### The pressure at which Al2InF9 (P4/mmm) reaches a target volume per atom

Runs with LDA in CP2K are used to find the pressure at which Al2InF9 (P4/mmm) has a volume per atom of 13.502 Å³, to within 0.030 Å³. Calculations are available only at the following settings: 0, 1.5, 3 and 6 GPa.

The first run, at 0 GPa, gives 13.677 Å³.

Because pressure lowers the volume per atom, a value that is too high points the search towards 1.5 GPa, where the result is 13.510 Å³.

This value is acceptable, being within the tolerance, and the search concludes with two runs in all.